# In4NiCu7 (P-3m1): setting the mean nearest-neighbour distance by pressure

The task: find the pressure at which the mean nearest-neighbour distance of In4NiCu7 (P-3m1) comes to 2.530 Å, within 0.004 Å. The runs use PBEsol in VASP. Each run must use one of the listed settings. These are 0, 4, 8, 12 and 16 GPa.

Run one is at 0 GPa. It yields 2.613 Å.

We know that pressure usually brings the atoms closer together. The current value is too high. This points to 8 GPa as the next setting. The result is 2.567 Å.

By a straight line through the last two points, the target lies at about 14.4 GPa. The run at 16 GPa, the nearest setting, gives 2.532 Å.

This is within the tolerance. The search ends.